### Memo: share of Si replaced by Ge needed to reach a target Young's modulus for Si2N2O (Cmc2_1)

The task is to locate the share of Si replaced by Ge at which Si2N2O (Cmc2_1) reaches a Young's modulus of 149 GPa, with a tolerance of 4 GPa. Calculations were done with MACE-MPA-0+D3(BJ) in MACE. Runs are available only at 0, 25, 50, 75 and 100 %.

Run 1 was made at 25 % and gave 187 GPa. That is too high, and one run does not show which way to go. A second run at 75 % gives 150 GPa. This lies within tolerance of the target of 149 GPa, and the search ends after two runs.